For SiO2 (Pna2_1), the question is which biaxial strain in the (001) plane brings the minimum direct gap to 5.60 eV within 0.01 eV. Calculations with PBE+D3(BJ) in VASP were used to find out. The crystal structures had already been relaxed with PBE before these calculations were done. The calculations were limited to the settings -3, -1.5, 0, +1.5 and +3 %. Any answer therefore refers to one of these values rather than to a point in between.

A first run was made at 0 %, and the result is 5.64 eV.

The result is too high, and a second point is needed to know which way to go. At −3 % the value is 5.70 eV.

A linear estimate from the last two runs puts the target at roughly +2.0 %, so the next run was at +1.5 %, the closest setting available. It gives 5.58 eV.

Although 5.60 eV falls between the results for the adjacent settings 0 % and +1.5 %, neither result is within the tolerance, so no suitable setting was found. The best available is +1.5 %, which gives 5.58 eV. A linear estimate between the two places the target at about +1.0 %.